The goal is an energy above the undeformed crystal of 1.7 meV/atom for AlN (wurtzite), within 0.6 meV/atom. The setting varied is the uniaxial strain along x. Calculations use PBEsol in the unnamed code. Calculations are restricted to the settings -3, -2.4, -1.8, -1.2 and −0.6 %.

The first run is at −1.8 %. It gives 4.1 meV/atom. The value so far is too high. Since the energy rises as the crystal is deformed further, the next setting is taken from the side this points to. That setting is −1.2 %. It gives 1.8 meV/atom. This value, 1.8 meV/atom at −1.2 %, lies within the tolerance. The search is complete after two runs.